At which shear strain between [110] and [001] does the band gap of AlP (zinc blende) come to 1.765 eV, within 0.010 eV? Calculations with r2SCAN in the unnamed code answer this. The data set covers 0, +1.5, +3 and +4.5 % and no intermediate settings.

The first run, at +1.5 %, gives 1.856 eV.

This is too high, and one run does not show which way to go, so a second run follows at +3 %. It gives 1.771 eV. That result is close enough to 1.765 eV, and the search stops after two runs.